Calculations with MACE-MPA-0+D3(BJ) in MACE 0.3.16 are used to find which of 12 crystals of 5 elements reaches a bulk modulus of 112.06 GPa, within 5.00 GPa. We go through the candidates one by one. Earlier calculations give the formation energy of each candidate. The table below lists these values.

| candidate | structure | formation energy (eV/atom) |
|---|---|---|
| Lu2AlGaIn2N6 | Pm | -0.8694 |
| Ba4HfSnPb2O12 | I4/mmm | -2.4835 |
| ZnAg2SiSO3 | Pc | -1.3110 |
| Zn2CdHgSe3S | Pm | -0.5211 |
| Zn2AlGa2InO8 | C2/m | -2.1041 |
| Mg3ZnSiGeO8 | P3m1 | -2.5196 |
| HfSiGe2N4O2 | P1 | -1.2803 |
| BaSr2Si6N2O12 | P-3 | -2.8970 |
| Al3GaIn4Se4S4 | Pm | -0.6287 |
| Zn2CdHgSeS3 | Pm | -0.5773 |
| Y2Cu2SeSO2 | Imma | -2.0901 |
| ZnCd3TeSe2S | Cm | -0.5477 |

We can make use of earlier results for crystals of 5 elements. In those, the formation energy and the bulk modulus mostly move in opposite directions, so a higher formation energy points to a lower bulk modulus. The first candidate is ZnAg2SiSO3, which gives 78.13 GPa. That is too low, so next we pick a crystal with a lower formation energy: Y2Cu2SeSO2, at -2.0901 eV/atom. It gives 78.67 GPa. We are below the target, so the next crystal should have a lower formation energy. Mg3ZnSiGeO8 fits, with -2.5196 eV/atom, and gives 114.27 GPa. That value is near enough to the target, and we stop here with this crystal.